The aim was to identify, among 8 crystals with the Heusler structure that contain silver, a crystal whose maximum atomic spin moment is 1.40 μB to within 0.04 μB, with each candidate calculated in turn by PBE in GPAW 26.7.0.

Table entries below give the mean nearest-neighbour distance of each candidate as known from earlier calculations.

```
candidate  mean nearest-neighbour distance (Å)
Co2AgSn                                 2.6721
CoAg2Sn                                 2.8460
AlCo2Ag                                 2.5761
AlCoAg2                                 2.7032
AgPd2Ru                                 2.7467
CoAg2Bi                                 2.9310
CoAg2Ru                                 2.7166
MnAg2Si                                 2.7673
```

Among crystals with the Heusler structure that contain silver, a larger mean nearest-neighbour distance has mostly gone with a larger maximum atomic spin moment in earlier results, and the choice of candidates is guided by this. The search starts with CoAg2Sn, which yields a maximum atomic spin moment of 1.59 μB. With the result above the target, we turned to MnAg2Si, whose mean nearest-neighbour distance of 2.7673 Å is smaller, and found 3.78 μB. For MnAg2Si, the result moved away from the target rather than toward it, indicating that more than the mean nearest-neighbour distance is at play. As the result is too high, Co2AgSn was taken next because of its smaller mean nearest-neighbour distance, 2.6721 Å, and it gives 0.88 μB. On a linear estimate, the target should be met at a mean nearest-neighbour distance near 2.6892 Å. AlCoAg2, with a mean nearest-neighbour distance of 2.7032 Å, is the nearest of the remaining crystals and gives 1.38 μB. This crystal is therefore the one that was looked for, and the search ends after four runs.